Tuning the lattice parameter a of NaYGe2O6 (P4/mmm) through the pressure

The task is to find the pressure at which NaYGe2O6 (P4/mmm) has a lattice parameter a of 3.703 Å, within 0.005 Å. Calculations with PET-OMat-S, run in UPET, provide the answer. The available runs cover 0, 4, 8 and 16 GPa and nothing in between.

A first run at 0 GPa returns 3.757 Å. So far the result is too high, and pressure usually shortens the lattice parameters. That points the search toward 4 GPa, where the value becomes 3.729 Å. The last two results, joined by a straight line, suggest about 7.7 GPa. At 8 GPa, the nearest setting on offer, the value is 3.703 Å. The run at 8 GPa gives 3.703 Å, close enough to 3.703 Å, and the search ends after three runs.